# Finding the share of Se replaced by Te that gives GaIn5Se6 (single layer) a chosen formation energy

To find where the formation energy of GaIn5Se6 (single layer) equals -0.286 eV/atom within 0.009 eV/atom, we vary the share of Se replaced by Te and calculate each setting with PBEsol in VASP 6.6.1. We compute this quantity only at 0, 16.7, 66.7, 83.3 and 100 %.

The first run, at 100 %, gives -0.260 eV/atom. The search starts at one end of the range, where the value turns out too high. The remaining settings all lie on one side, and the run with 66.7 % returns -0.328 eV/atom. A straight line through the last two runs reaches the target at about 87 %. The nearest available setting, 83.3 %, gives -0.283 eV/atom. With this value inside the tolerance around the target of -0.286 eV/atom, the search concludes.